At which biaxial strain in its plane does the film height of ReMoS4 (single layer) reach 3.205 Å, to within 0.010 Å? Calculations with PBE in VASP answer the question. The available runs cover -2.4, -1.2, 0, +1.2 and +2.4 % and nothing in between.

At 0 %, the first calculation yields 3.269 Å. The result lies above the target, and one run cannot tell whether to raise or lower the setting. A second run at -1.2 % probes this and gives 3.317 Å. Drawing a straight line through the last two points puts the target near +1.6 %. The closest setting we can use is +1.2 %, and it yields 3.208 Å. This result falls inside the tolerance, and the search stops here.

Here are all the runs from this search, in the order they were carried out.

```
strain (%)	height (Å)
0	3.269
-1.2	3.317
1.2	3.208
```